# Searching crystals of space group P3m1 that contain nitrogen for a given minimum direct gap

Task: among 13 crystals of space group P3m1 that contain nitrogen, find one with a minimum direct gap of 0.32 eV, within 0.07 eV. The minimum direct gap is calculated one candidate at a time with PBE in Quantum ESPRESSO. Known in advance, the mean atomic mass of each candidate is listed below:

| candidate | mean atomic mass (u) |
|---|---|
| CdGePN | 57.51 |
| Y3Sc2GaN6 | 42.53 |
| AlIn3N4 | 53.43 |
| Ga3AlN4 | 36.52 |
| Ga5InN6 | 45.62 |
| GaBPN | 31.38 |
| Y3Sc2AlN6 | 38.97 |
| Al3InN4 | 31.47 |
| Y3Sc2BN6 | 37.62 |
| AlGa2In3N6 | 49.58 |
| Al7InN8 | 25.98 |
| Y3Sc2InN6 | 46.29 |
| YAl2BN4 | 26.21 |

For crystals of space group P3m1 that contain nitrogen, a higher mean atomic mass has mostly come with a smaller minimum direct gap in earlier results, and the choice uses this.

Starting with Y3Sc2GaN6 gives 1.04 eV. Above target, so AlIn3N4 is chosen for its higher mean atomic mass of 53.43 u. It yields 0.18 eV. The last two points suggest, on a straight line, a mean atomic mass of about 51.66 u. With 49.58 u, AlGa2In3N6 is the closest remaining choice, giving 0.30 eV. With this result, the crystal sought is identified.